Reaching a set volume per atom in AlFe (CsCl type) by adjusting the strain along [001] under uniaxial stress

Which strain along [001] under uniaxial stress brings the volume per atom of AlFe (CsCl type) to 11.60 Å³, give or take 0.01 Å³? The answer comes from MACE-MPA-0 calculations in MACE. No values are stored for settings other than -2, -1, 0, +1 and +2 %.

The first run, at 0 %, gives 11.67 Å³. It is known that stretching a crystal usually gives it more volume. With the current value too high, the next setting is -2 %, and it gives 11.60 Å³. That result is close enough to 11.60 Å³, and the search stops after two runs.